# Ni8SiGe3 (P-6m2): control of the lattice parameter a by variation of the pressure

The aim is to identify the pressure for which the lattice parameter a of Ni8SiGe3 (P-6m2) equals 3.956 Å to within 0.003 Å. This is addressed by calculations with VASP 6.6.1 at the PBE level. The set of settings for which runs are possible is limited to 0, 4, 8 and 12 GPa.

The first calculation, at 4 GPa, gives 3.976 Å. Because pressure usually shortens the lattice parameters, and the current value is too high, the search was moved to 8 GPa. There, 3.954 Å was obtained. The result therefore agrees with the target of 3.956 Å within the tolerance, so no further runs were made. In total, two runs were required.